The search covers 12 crystals that contain germanium, looking for a bulk modulus of 108.65 GPa within 4.00 GPa. I calculated the bulk modulus for one candidate at a time, with rev-vdW-DF2 in CP2K. Earlier calculations give the volume per atom for every candidate, listed here:

```
candidate         structure  volume per atom (Å³)
Ge4TeSe2S                Pm                25.140
BaGeO3     cubic perovskite                12.771
PtGe2                  Pnnm                18.484
GeTe                   Pnma                28.594
Ge2SeS                   Pm                22.699
Ge4SeS3                 R3m                21.967
Ge4Se3S                  Pm                23.661
GeSnTeSe                R3m                28.901
GeSeS                  C2/m                21.850
GeS                     R3m                21.105
Si3Ge5Pb2             I-4m2                26.220
GeC3                  P-4m2                 8.749
```

Among crystals that contain germanium, a larger volume per atom has mostly gone with a lower bulk modulus in earlier results. I used that to guide the choice.

1. I started with GeSeS, which gives 36.92 GPa.
2. The result is below the target. I therefore moved to a crystal with a smaller volume per atom, namely BaGeO3 (12.771 Å³), which gives 135.90 GPa.
3. Too high, so the next choice is a crystal whose volume per atom is larger. That is PtGe2, at 18.484 Å³, and it comes out at 105.95 GPa.

This is close enough to the target of 108.65 GPa, so the search ends here, after three runs.